Out of 13 crystals of space group Cm, we look for a crystal whose effective electron mass comes to 0.213 mₑ, allowing 0.040 mₑ. Its effective electron mass is computed candidate by candidate with PBE in CP2K 2026.2. Before these calculations, the crystal structures had been relaxed with a different method, namely r2SCAN.

Before the search begins, it helps to recall the band gap of each candidate, which earlier calculations have already provided. These values are given in the following table.

```
candidate      band gap (eV)
Al5In2As6P             1.239
ZrSnPb2Se6             0.710
Y2ZrSiO7               4.709
Zr3Hf3N4O6             2.779
MgZnO2                 1.785
LuAlGa2O6              2.587
Al3Sb2As               0.760
Mg2Zn3CdO6             1.037
Al4In2SbAs3P2          0.809
Y2TiSiO7               4.311
Mg2SiGeSn2O10          2.195
Y2HfSiO7               4.717
Al3Ga4As7              1.043
```

Since earlier results for crystals of space group Cm show that a larger band gap mostly goes with a larger effective electron mass, the band gap of each candidate serves as a guide in choosing which one to try.

The search begins with Y2TiSiO7, which yields 2.808 mₑ.

Being above the target, the result points toward a smaller band gap, so we calculate Al3Sb2As (0.760 eV) and find 0.106 mₑ.

The linear estimate based on the two most recent results is a band gap of about 0.901 eV. Al4In2SbAs3P2 comes closest among the remaining crystals, at 0.809 eV, and gives 0.106 mₑ.

Since the value lies below the target, we turn to a crystal with a larger band gap, namely Mg2Zn3CdO6 with 1.037 eV, and obtain 0.196 mₑ.

With that, the search is over, since this crystal matches the target within the tolerance after four runs.